Search among crystals of three elements for a specified minimum direct gap

This memo reports a search among 14 crystals of three elements for one with a minimum direct gap of 1.92 eV, to within 0.10 eV. Candidates are calculated one after another with HSE06@PBE using GPAW 26.7.0. Relaxation of the crystal structures had been carried out with PBEsol beforehand.

Each candidate's mean atomic mass is available beforehand, as listed here.

| candidate | structure | mean atomic mass (u) |
|---|---|---|
| SiPbO4 | I-4 | 50 |
| CdGeN2 | R-3m | 53 |
| SnSiO3 | R-3 | 39 |
| NbAlO4 | P2_1/c | 31 |
| In6MoO12 | R-3 | 51 |
| Al2GaN3 | P-3m1 | 28 |
| Tl2BrCl | R-3m | 131 |
| Rb2CaH4 | I4/mmm | 31 |
| TaAl3O7 | C222_1 | 34 |
| Li2PdBr4 | P4/mmm | 63 |
| MgSiAs2 | I-42d | 51 |
| LiAsO3 | R-3 | 26 |
| Ca2SnO4 | Pbam | 38 |
| Li2PbO2 | P2_12_12_1 | 51 |

For crystals of three elements, earlier results link a higher mean atomic mass to a smaller minimum direct gap in most cases. The choice of candidates follows that trend.

Starting with SnSiO3 gives a minimum direct gap of 3.89 eV.

Next, Li2PdBr4, picked for its higher mean atomic mass of 63 u because the last value was too high. It returns 1.98 eV.

This is the crystal the search was looking for, so it ends here.